The biaxial strain in the (110) plane is varied until the density of SrCaRu2O6 (I-42m), calculated with PBEsol in the unnamed code, lies within 0.010 g/cm³ of 6.193 g/cm³. Calculations are available only at -2, -1, 0, +1 and +2 %.

Starting at 0 %, the value is 6.122 g/cm³.

−2 % comes next and gives 6.245 g/cm³. It was chosen because the value so far is too low and stretching a crystal usually lowers its density.

The last two runs, joined by a straight line, point to about −1.2 %. At −1 %, the nearest available setting, the value is 6.193 g/cm³.

That lies close enough to the target of 6.193 g/cm³, and the search stops here.